In this part I wanted to find out which of 9 sheets that contain chromium has a maximum atomic spin moment of 1.932 μB, within 0.070 μB. I calculated the maximum atomic spin moment for one candidate at a time with PBE+D3(BJ) in VASP.

From earlier calculations, I already knew the mean nearest-neighbour distance of each candidate. These values are listed here:

```
candidate	form	mean nearest-neighbour distance (Å)
VCrS4	2 layers	2.318
Cr2SeS2	parallel, S over a deeper S	2.247
NbCrS4	2 layers	2.338
Mn2CrO6	2 layers	1.913
CrNiO4	single layer	1.899
CrCo3O8	single layer	1.878
Cr2SiGeTe6	single layer	2.557
CrSiTe3	single layer	2.523
Mn3CrO8	2 layers	1.915
```

Since earlier results for sheets that contain chromium show that a larger mean nearest-neighbour distance mostly means a larger maximum atomic spin moment, I used the mean nearest-neighbour distance to decide where to look next.

For Mn2CrO6, the first candidate, I got a maximum atomic spin moment of 2.808 μB. To bring the result down, I went to CrCo3O8, which has a smaller mean nearest-neighbour distance (1.878 Å). Its result was 1.348 μB. To bring the result up, I went to CrNiO4, which has a larger mean nearest-neighbour distance (1.899 Å). Its result was 1.866 μB. I took this crystal as the answer, having made three runs.